## A target shear modulus among crystals that contain niobium

Target: a shear modulus of 67 GPa, within 5 GPa, among 10 crystals that contain niobium. Candidates are computed one by one using PET-MAD-S 1.6 in UPET 0.3.1.

The volume per atom of each candidate is known from earlier calculations and listed below.

| candidate | volume per atom (Å³) |
|---|---|
| TaNbMo2 (P2/m) | 16.773 |
| ZrTiNb2N4 (C2/m) | 10.863 |
| Ta3Nb3Al2 (Pmm2) | 17.460 |
| NbW3 (Fm-3m) | 16.440 |
| NbAl5 (P-3m1) | 16.428 |
| Ta2Nb3C2N3 (Amm2) | 11.131 |
| TiNbPtRu (P4mm) | 15.609 |
| Hf2NbMo2C5 (I4/mmm) | 11.289 |
| TaNbSi4 (P2) | 14.357 |
| NbMo3N4 (P-3m1) | 10.211 |

Earlier results show that, for crystals that contain niobium, the shear modulus is mostly lower when the volume per atom is larger. This guides which candidate comes next.

We start with TaNbSi4, which gives 140 GPa. Above the target, hence Ta3Nb3Al2 next, whose volume per atom of 17.460 Å³ is larger. Result: 60 GPa. By a straight line through the last two results, the target lies at a volume per atom of about 17.188 Å³. The closest remaining crystal, TaNbMo2 (16.773 Å³), gives 65 GPa. This lies close enough to the target of 67 GPa, which makes this crystal the answer.